The task is to find, among 8 crystals of space group I-42d, a crystal whose effective hole mass is 3.26 mₑ within 0.06 mₑ. We use PBE in GPAW and calculate one candidate after the other. The crystal structures had been relaxed with PBEsol before these calculations. The table below lists the band gap for each candidate, taken from earlier calculations.

| candidate | band gap (eV) |
|---|---|
| RbInS2 | 2.0 |
| ZnGeP2 | 1.2 |
| ZnSiAs2 | 1.2 |
| ScInN2 | 1.9 |
| CdGeP2 | 0.9 |
| ZnSiP2 | 1.3 |
| SiO2 | 6.7 |
| MgGeP2 | 1.4 |

Earlier results tell us something useful here: among crystals of space group I-42d, the effective hole mass is mostly larger when the band gap is larger. The choice of candidates follows this trend. We start with ScInN2. Its effective hole mass is 1.66 mₑ. The value is too low, so we choose SiO2, which has a larger band gap of 6.7 eV. The calculation gives 3.27 mₑ. The result is within the tolerance, and this crystal is the one the search was after.